Tuning the transverse speed of sound of RbCl (rock salt) by share of Cl replaced by F

To find the share of Cl replaced by F that brings the transverse speed of sound of RbCl (rock salt) to 1.92 km/s (within 0.01 km/s), a series of PBEsol calculations was run in Quantum ESPRESSO 7.5. Only the following settings can be checked: 0, 25, 50, 75 and 100 %.

Starting at 25 % yields 1.75 km/s. The result falls short of the target, and a single run cannot tell which way to move. At 0 %, the second run gives 1.71 km/s. Going the other way, a run at 50 % gives 1.80 km/s. Since the last step moved toward the target without reaching it, the next run is at 75 %. Result: 1.85 km/s. Not far enough yet. At 100 %, one step further, the result is 1.92 km/s. With 1.92 km/s at 100 %, the target is reached in five runs.